Search among crystals that contain platinum for a given mean nearest-neighbour distance

Problem: which of 13 crystals that contain platinum has a mean nearest-neighbour distance of 2.4279 Å, within 0.0200 Å? The mean nearest-neighbour distance is calculated with PBE in CP2K, one candidate at a time.

The table below gives the known mean atomic mass of each candidate.

| candidate | structure | mean atomic mass (u) |
|---|---|---|
| PtIrSi2 | Pmn2_1 | 110.9 |
| Ni2PtRuSi4 | Pm | 65.7 |
| Pd3Pt3Si2 | Pmmm | 120.1 |
| Ag3Pt | Cu3Au type | 129.7 |
| NiPd2PtSi4 | Pm | 72.4 |
| CoPtIr2Si4 | Pm | 93.8 |
| CoPtSi | half-Heusler | 94.0 |
| Al3Pt2 | P-3m1 | 94.2 |
| Li2GaPt | F-43m | 69.7 |
| NiPtSi4 | R-3m | 61.0 |
| PtPbF6 | R-3m | 64.5 |
| LaYGa4Pt4 | P4mm | 128.7 |
| LiGaInPt | F-43m | 96.6 |

In earlier results for crystals that contain platinum, the mean atomic mass and the mean nearest-neighbour distance mostly rise together: a higher mean atomic mass, a larger mean nearest-neighbour distance. This trend guides the search among the candidates. The search begins with NiPtSi4, which gives 2.3890 Å. The last result is too low, so the next candidate has a higher mean atomic mass: Ni2PtRuSi4, with 65.7 u. It gives 2.3553 Å. The result for Ni2PtRuSi4 moved away from the target, against the rule of thumb. The mean atomic mass is therefore not all that counts. The search continues. To raise the result, NiPd2PtSi4 is taken next, with a higher mean atomic mass of 72.4 u. It gives 2.3974 Å. Since the value is below the target, we move to a higher mean atomic mass and take CoPtIr2Si4, whose mean atomic mass is 93.8 u. The result is 2.3685 Å. Against expectation, CoPtIr2Si4 moved the result away from the target. The mean atomic mass alone does not determine the outcome. The search goes on. To raise the result, LiGaInPt is taken next, with a higher mean atomic mass of 96.6 u. It gives 2.7903 Å. Too high, so a lower mean atomic mass is chosen: CoPtSi, at 94.0 u. Result: 2.4277 Å. The tolerance is met, and the search ends with this crystal.